Finding the pressure that gives Ba3ZnP2O (P4/mmm) a set density

We sought the pressure at which the density of Ba3ZnP2O (P4/mmm) reached 4.52 g/cm³ to within 0.02 g/cm³, using HSE06 calculations in the unnamed code. Runs were possible only at 0, 1.5, 3 and 4.5 GPa.

The search began at 0 GPa, with a result of 4.20 g/cm³.

The value was too low. Since pressure raises the density, the next run used 3 GPa, which gave 4.51 g/cm³. This met the target: at 3 GPa, the result was 4.51 g/cm³, reached in two runs.